**A search over biaxial strain in the (110) plane for the wanted volume per atom of Pd (fcc)**

Take Pd (fcc). We change its biaxial strain in the (110) plane until the volume per atom is 14.33 Å³, within 0.01 Å³. The calculations are PBEsol, done in GPAW. Nothing between the listed points is computed. The available settings are -3, -2, -1 and 0 %.

We start at 0 %. The result is 14.57 Å³.

Right now we are too high. From physics, stretching a crystal usually gives it more volume. So the next run should use −2 %. That run gives 14.36 Å³.

The trend is right. We just need more of it, so we run at −3 %. That gives 14.29 Å³.

We have bracketed 14.33 Å³ between −3 % and −2 %. There is no setting between these two. Neither result is close enough. The best we have is −2 %, at 14.36 Å³. Interpolating linearly, the target would sit at about −2.4 %.